**Finding the pressure that gives SiGeO4 (Ima2) its wanted volume per atom**

The task: find the pressure that gives SiGeO4 (Ima2) a volume per atom of 15.74 Å³, within 0.10 Å³. We use rigid-ion Morse in LAMMPS. The available runs use 0, 1.5, 3 and 6 GPa, and nothing lies in between.

A first run at 0 GPa returns 21.15 Å³.
At this point the value is too high. The next run uses 1.5 GPa, because pressure lowers the volume per atom, and it gives 16.64 Å³.
The direction is right, the step too small. At 3 GPa, further along, we obtain 16.15 Å³.
The last step goes the right way but not far enough, so we move on to 6 GPa. It gives 15.43 Å³.
Since 15.74 Å³ falls between the results of the adjacent settings 3 GPa and 6 GPa, and both lie outside the tolerance, no setting succeeds. The nearest is 6 GPa with 15.43 Å³. A linear estimate puts the target at roughly 4.7 GPa.